For Cs4SnPI3 (P-6m2), a mean nearest-neighbour distance of 3.498 Å is wanted, within 0.001 Å. The strain along [0001] under uniaxial stress that gives it is found from PBE calculations in Quantum ESPRESSO 7.5. Calculations can be carried out at 0, +0.5, +1 and +1.5 %, and at no other settings.

The search is started at 0 %. The result is 3.495 Å.

The present value is too low. The side to search is set by a known relation: stretching a crystal usually moves its atoms apart. Accordingly +0.5 % is used. It yields 3.499 Å.

This is within the tolerance, and the search ends.